Out of 10 crystals of space group R3m that contain iodine, the goal is one with a formation energy of -0.949 eV/atom, within 0.060 eV/atom. Candidates are calculated one after another with PBE in VASP. For each candidate, the volume per atom is known from earlier work. The table lists them.

| candidate | volume per atom (Å³) |
|---|---|
| PbSb2P2I2 | 29.25 |
| Cs2IrI3Cl3 | 39.62 |
| Cs2SnI3Cl3 | 43.07 |
| NiAgAsI | 22.39 |
| InTlGeI3Cl3 | 36.90 |
| CaZnIN | 19.90 |
| CrCuAsI | 22.87 |
| SnSb2P2I2 | 29.01 |
| ZnCuIN | 18.00 |
| Cs2HfI3Cl3 | 42.85 |

Looking at earlier results for crystals of space group R3m that contain iodine, the ones with a larger volume per atom mostly show a lower formation energy, so the volume per atom serves as a guide in the choice.

For ZnCuIN, the first one tried, the formation energy is 0.458 eV/atom. That is too high, so the next candidate should have a larger volume per atom: Cs2IrI3Cl3, with 39.62 Å³. It gives -1.041 eV/atom. Drawing a straight line through the last two points, the target sits near a volume per atom of 38.29 Å³. The closest remaining crystal is InTlGeI3Cl3, at 36.90 Å³, which gives -0.654 eV/atom. Here is where things stand after three runs: no match. The rule we searched by, together with what the runs gave, puts the volume per atom of the wanted crystal somewhere from 36.90 Å³ to 39.62 Å³. None of the remaining untried candidates sits in that range. Of everything computed, Cs2IrI3Cl3 came nearest, with -1.041 eV/atom.